The aim is to determine the share of Bi replaced by Sb at which the lattice parameter c of Pd3Bi2Se2 (C2/m) reaches 8.390 Å to within 0.010 Å. The question is addressed through calculations with PBE in VASP 6.6.1. Runs were possible at 0, 25, 50, 75 and 100 % only, and the discussion below is confined to these settings.

Beginning at 50 %, the first run returns 8.422 Å.

The value lies above the target. To establish the direction of the dependence, the calculation is repeated at 100 %, where the result is 8.345 Å.

The straight line defined by the last two results crosses the target at roughly 71 %. The run at 75 %, the nearest setting, gives 8.384 Å.

This lies within the tolerance, and the search therefore ends after three runs.